## Finding a target density among crystals of space group I4/mcm

Finding which of the 11 crystals of space group I4/mcm has a density of 7.5 g/cm³, within 0.2 g/cm³, meant calculating the candidates one after the other, which I did with r2SCAN in VASP. The table below lists the mean atomic mass of each candidate, which was already known.

```json
[
  {"candidate": "BaPbO3", "mean atomic mass (u)": 79},
  {"candidate": "KAlTe2", "mean atomic mass (u)": 80},
  {"candidate": "TiSb2", "mean atomic mass (u)": 97},
  {"candidate": "GaInSe3", "mean atomic mass (u)": 84},
  {"candidate": "AgAuI2", "mean atomic mass (u)": 140},
  {"candidate": "AlSe", "mean atomic mass (u)": 53},
  {"candidate": "Zr2Ir", "mean atomic mass (u)": 125},
  {"candidate": "CdPbTe2", "mean atomic mass (u)": 144},
  {"candidate": "RuSn2", "mean atomic mass (u)": 113},
  {"candidate": "FeSn2", "mean atomic mass (u)": 98},
  {"candidate": "W2Si", "mean atomic mass (u)": 132}
]
```

Among crystals of space group I4/mcm, a higher mean atomic mass has mostly gone with a higher density in earlier results, which helped decide which candidate to try.

I started with FeSn2, whose density came out at 8.4 g/cm³.

This was too high, which called for a lower mean atomic mass. I chose GaInSe3 at 84 u, and the result was 5.9 g/cm³.

From a straight line through the last two results I estimated a mean atomic mass of about 93 u, and TiSb2, at 97 u, was the closest one still untried. Its result was 7.4 g/cm³.

That makes this crystal the one being looked for, and the search stops here.